For CaO (rock salt), which pressure brings the density to 3.547 g/cm³, within 0.010 g/cm³? We calculate it with PET-OMat-S, using UPET 0.3.1. Only 0, 3, 6 and 9 GPa are possible settings for a run here.

The first calculation is at 0 GPa, and it gives 3.285 g/cm³. The value so far is too low. Since pressure raises the density, the next setting to try is 6 GPa, and it gives 3.458 g/cm³. A linear estimate through the last two runs points to about 9.1 GPa. We run the nearest setting, 9 GPa, and obtain 3.541 g/cm³. That is within the tolerance, so the search stops here.